Setting the maximum zone-centre phonon frequency without LO shift of Ba2TaBiO6 (I4/m) by strain along [001] under uniaxial stress

The goal is the strain along [001] under uniaxial stress at which Ba2TaBiO6 (I4/m) has a maximum zone-centre phonon frequency without LO shift of 769.61 cm⁻¹, to within 2.00 cm⁻¹. Each run uses PET-OMAD-S in UPET. Calculations can be done for -1.2, 0, +1.2 and +2.4 % and for no other setting.

The first setting tried is 0 %. It yields 749.55 cm⁻¹. The result lies below the target. Which way to move is not yet clear, so a second run follows at +1.2 %. It gives 740.42 cm⁻¹. The value moved away from the target. The next run is at -1.2 %, on the other side. It gives 768.69 cm⁻¹. This meets the target, 769.61 cm⁻¹, within the tolerance. The search took three runs.